PET-OMAD-S calculations in UPET are run on 10 crystals of space group P6_3/mcm, one at a time, until one shows a Young's modulus of 50.7 GPa within 5.0 GPa. The table lists the volume per atom of each candidate, taken from earlier calculations.

```json
[
  {"candidate": "Ta5C6", "volume per atom (Å³)": 11.6},
  {"candidate": "Ti2Nb3Si3", "volume per atom (Å³)": 15.4},
  {"candidate": "Ca5Bi3", "volume per atom (Å³)": 31.4},
  {"candidate": "Sr6GaAs5", "volume per atom (Å³)": 33.3},
  {"candidate": "Hf3Ti2Si3", "volume per atom (Å³)": 16.7},
  {"candidate": "Hf3Nb2Al3", "volume per atom (Å³)": 18.5},
  {"candidate": "Y5Bi3", "volume per atom (Å³)": 28.1},
  {"candidate": "Ta5P6", "volume per atom (Å³)": 16.1},
  {"candidate": "Sr6GaP5", "volume per atom (Å³)": 31.0},
  {"candidate": "Zr3Nb2Al3", "volume per atom (Å³)": 18.8}
]
```

Earlier calculations on crystals of space group P6_3/mcm show volumes per atom and Young's moduli mostly moving in opposite directions: a larger volume per atom tends to come with a lower Young's modulus. The search relies on this.

1. The search starts with Zr3Nb2Al3, which yields 117.7 GPa.
2. The value is too high. Moving to a larger volume per atom, we take Sr6GaP5, whose volume per atom is 31.0 Å³, and obtain 56.4 GPa.
3. A straight line through the two latest results reaches the target at a volume per atom near 32.1 Å³. Ca5Bi3 has the closest volume per atom of the remaining crystals, 31.4 Å³, and yields 58.4 GPa.
4. The result for Ca5Bi3 moved away from the target, against the rule of thumb, so the volume per atom is not all that counts. The search continues. To bring the value down, the next choice has a larger volume per atom: Sr6GaAs5, with 33.3 Å³, giving 47.8 GPa.

This is the crystal the search was looking for. It took four runs.